Calculations with HSE06@PBE, done in GPAW, are used to find the thickness of a hydrogen-capped film with (111) faces at which the band gap of C (diamond) comes to 3.46 eV, within a tolerance of 0.02 eV. Structural relaxation was done beforehand, with PBE. For reference, the available settings are 6.2, 10.3, 14.4 and 18.6 Å, and no others.

The search starts at 18.6 Å, with a result of 3.27 eV. Since the first run already used the outermost setting and fell short, only one side of the range is left to try. With 14.4 Å, the value comes out at 3.32 eV. Since the change was in the right direction but too small, we continue to 10.3 Å, which yields 3.46 eV. The value is now close enough to 3.46 eV, and the search ends after three runs.